# Tuning the volume per atom of Cu2O (Pn-3m) by biaxial strain in the (111) plane

Question: at which biaxial strain in the (111) plane does the volume per atom of Cu2O (Pn-3m) reach 13.499 Å³, within 0.004 Å³? Answered by calculations with PBE in GPAW 26.7.0. Restriction: the setting is limited to 0, +1, +2 and +3 %.

First result, at 0 %, is 13.451 Å³. The value so far is too low. Since stretching a crystal usually gives it more volume, the next setting is +1 %, on the side this indicates. It gives 13.476 Å³.

Estimate (straight line, last two runs): +1.9 %. Available setting closest to it: +2 %, with 13.501 Å³. That meets the target of 13.499 Å³ within the tolerance, so no further run is needed.